The question here is what pressure brings the volume per atom of Al3In2As3P2 (R3m) to 21.706 Å³, to within 0.100 Å³. Calculations with PBEsol+D3 in SIESTA 5.4.2 answer it. For this check, the available settings are 0, 2, 4 and 8 GPa, so the answer has to come from one of those.

First run at 0 GPa: 23.867 Å³.

Pressure lowers the volume per atom. Given that the value is too high, 4 GPa is the sensible next setting, and it gives 22.686 Å³.

A linear estimate gives about 7.3 GPa. The closest available setting is 8 GPa, with 21.752 Å³.

This one is inside the tolerance, and the search ends with three runs.